**Finding the biaxial strain in the (0001) plane that gives Ga4SbAs2P (R3m) a chosen mean nearest-neighbour distance**

We want to find the biaxial strain in the (0001) plane at which Ga4SbAs2P (R3m) has a mean nearest-neighbour distance of 2.447 Å, give or take 0.001 Å. To do so, we run calculations with PET-OMAD-S in UPET. The calculations can only be carried out at a fixed set of settings, namely 0, +1, +2 and +3 %.

A first calculation at +2 % yields 2.453 Å. It is known that stretching a crystal usually moves its atoms apart. Because the result obtained so far is too high, the next run uses 0 %, and it yields 2.441 Å.

Following a straight line through the latest two runs leads to roughly +1.0 %. At +1 %, the closest setting, the value is 2.447 Å. The value now falls within the accepted range around the target, so the search is complete after three runs.